This search looks among 11 sheets that contain bismuth for an electron affinity of 4.60 eV within 0.03 eV. Candidates are taken one by one, and each is calculated with PBE+D3 in CP2K.

For each candidate, the band gap is available from earlier calculations:

```
candidate          form  band gap (eV)
BiSbS3     single layer          0.741
Bi2Te3         2 layers          0.551
Bi2S2O         2 layers          0.713
Bi2S3      single layer          1.091
BiSbSe3    single layer          0.657
BiSbTe3        2 layers          0.402
InBiSe3    single layer          0.660
Bi2Se3     single layer          0.901
BiSbTe2Se      2 layers          0.484
Bi2Se2S        2 layers          0.543
InBi2SbS6  single layer          1.361
```

For sheets that contain bismuth, earlier results suggest that the electron affinity is mostly larger where the band gap is larger. We use this as a guide.

The first candidate is InBiSe3, and its electron affinity comes out as 5.11 eV. The value is too high. BiSbTe3, whose band gap is smaller at 0.402 eV, comes next and gives 3.80 eV. A linear estimate from the last two results places the target near a band gap of 0.560 eV. The nearest remaining candidate is Bi2Te3 (0.551 eV), which yields 4.60 eV. The result is within the tolerance, so this is the crystal we were looking for.